The aim is to find the biaxial strain in the (001) plane at which NaLi2TiCuSe4 (P-42m) has a volume per atom of 24.607 Å³, within 0.050 Å³. The volume per atom is calculated with PBE in GPAW 26.7.0. The available settings are limited to -3, -2, -1 and 0 %.

The search begins at −3 %, with a result of 24.267 Å³. The value so far is too low. Since stretching a crystal usually gives it more volume, the next setting is −2 %, which gives 24.597 Å³. This run is within the tolerance, and the search concludes after two runs.